Selecting from crystals of two elements by Debye temperature

We search 14 crystals of two elements for a Debye temperature of 520.76 K. The tolerance is 10.00 K. Candidates are calculated one after the other with revTPSS in VASP.

For each candidate, the known mean atomic mass is given below.

| candidate | structure | mean atomic mass (u) |
|---|---|---|
| InAs | zinc blende | 94.9 |
| PbS | rock salt | 119.6 |
| CuCl | zinc blende | 49.5 |
| InN | rock salt | 64.4 |
| ScBi | rock salt | 127.0 |
| AlNi | CsCl type | 42.8 |
| InAs | rock salt | 94.9 |
| HfN | rock salt | 96.2 |
| PbSe | rock salt | 143.1 |
| Sn3As4 | P-43m | 93.7 |
| Si3Sn | P-4m2 | 50.7 |
| Si3Ge | P-4m2 | 39.2 |
| Ge3As4 | P-43m | 73.9 |
| ZrN | rock salt | 52.6 |

This trend holds for crystals of two elements in earlier results: a higher mean atomic mass mostly means a lower Debye temperature. It guides the next choice. A first calculation, for Si3Sn, gives 412.56 K. Since the value is too low, we try Si3Ge. Its mean atomic mass of 39.2 u is lower. The result is 520.84 K. This crystal matches the target of 520.76 K. No further candidates are needed.